It is to be determined at which pressure a volume per atom of 30.92 Å³ ± 0.10 Å³ is obtained for GaInSb2 (R3m). PBEsol calculations are run in the unnamed plane-wave code for this. The runs are restricted to 0, 1, 2 and 4 GPa.

A first run at 0 GPa gives 31.58 Å³. Because pressure lowers the volume per atom, a value that is too high indicates on which side the next setting should lie. The setting 2 GPa was taken and yielded 30.35 Å³.

The linear estimate from the last two runs is about 1.1 GPa. At 1 GPa, the closest setting available, 30.93 Å³ is obtained. The result lies close enough to the target, and no further runs are needed. In total, three runs were made.